One candidate at a time, the band gap of 11 crystals that contain magnesium is calculated with PBE+D3(BJ) in GPAW until one lies within 0.200 eV of 5.081 eV. Structures used here come from an earlier relaxation with PBEsol.

Already known for all candidates, the mean atomic mass is listed below.

```
candidate	structure	mean atomic mass (u)
MgCd2HgTe4	Cm	120.0
MgAl2O4	Cmcm	20.3
Mg5Cd2O7	C2/m	32.7
Mg2Zn3CdS6	P3m1	45.8
Mg2Zn3O5	Cm	32.5
MgAl2O4	spinel	20.3
MgCd2Cu3P4	P-42m	56.4
Mg2Zn2CdO5	Cm	37.2
MgCdTeS	P3m1	74.1
Mg3P2	Pn-3m	27.0
MgZn3O4	Amm2	35.6
```

The choice draws on earlier results for crystals that contain magnesium: those with a higher mean atomic mass mostly show a smaller band gap. Starting with MgCd2Cu3P4, the calculation gives 0.000 eV. The value lies below the target, so the search turns to a lower mean atomic mass and takes MgAl2O4 (Cmcm), at 20.3 u. This gives 5.192 eV. Thus the crystal being looked for is found after two runs.